The aim is to find, among 11 films with (11-20) faces, a crystal whose ionisation energy is 5.52 eV within 0.06 eV. Each candidate is calculated in turn with revPBE in Quantum ESPRESSO. The geometries used here come from an earlier relaxation with PBEsol.

The table below gives the band gap of each candidate. All values come from earlier calculations.

| candidate | crystal structure | film | band gap (eV) |
|---|---|---|---|
| CdHgSeS(11-20) | – | 8 Å, Se at the surface | 1.40 |
| GaSb(11-20) | wurtzite | 8.6 Å | 0.98 |
| GaAlP2(11-20) | P3m1 | 11.5 Å | 1.57 |
| KLuF4(11-20) | R-3m | 7.8 Å | 6.53 |
| CdHgTeS(11-20) | – | 8 Å, Te at the surface | 1.50 |
| ZnHgSe2(11-20) | P3m1 | 8.3 Å | 1.31 |
| Mg2Zn2SeS3(11-20) | P3m1 | 9.8 Å | 2.68 |
| CdHgS2(11-20) | – | 8 Å, S at the surface | 1.44 |
| B2PN(11-20) | R3m | 8.7 Å | 0.24 |
| MgCdSeS(11-20) | P3m1 | 8.3 Å | 2.47 |
| InBP2(11-20) | R3m | 9.1 Å | 0.30 |

Among films with (11-20) faces, a larger band gap mostly goes with a higher ionisation energy. This is known from earlier results. We use it to choose the next candidate.

Candidate 1 is MgCdSeS(11-20). Its ionisation energy is 6.16 eV. This result is too high, so the next candidate should have a smaller band gap. It is ZnHgSe2(11-20), with a band gap of 1.31 eV, and gives 5.51 eV. The result agrees with the target of 5.52 eV within the tolerance. This crystal is the one looked for.